This section asks which of 10 single layers reaches an electron affinity of 6.0 eV, to within 0.1 eV. Candidates are calculated one by one with r2SCAN in the unnamed plane-wave code. The table below lists the band gap for each candidate. The values come from earlier calculations.

```json
[
  {"candidate": "Zr2PtSe3S3", "band gap (eV)": 1.076},
  {"candidate": "TiCl3", "band gap (eV)": 0.617},
  {"candidate": "Ge2BrN", "band gap (eV)": 1.112},
  {"candidate": "GaIn3Te2SeS", "band gap (eV)": 1.748},
  {"candidate": "AlClO", "band gap (eV)": 6.854},
  {"candidate": "MgSn2O3", "band gap (eV)": 2.502},
  {"candidate": "W3Te2Se4", "band gap (eV)": 1.444},
  {"candidate": "ScInSe3", "band gap (eV)": 0.571},
  {"candidate": "PbSeO3", "band gap (eV)": 4.317},
  {"candidate": "CdI2", "band gap (eV)": 3.199}
]
```

The choice of candidates rests on earlier results for single layers. In these, the electron affinity is mostly smaller where the band gap is larger.

The first candidate, PbSeO3, gives 1.9 eV.

Being below the target, this calls for a candidate with a smaller band gap. ScInSe3, at 0.571 eV, gives 6.0 eV.

The target was 6.0 eV, and this result lies within the tolerance. This crystal is therefore the one that was sought.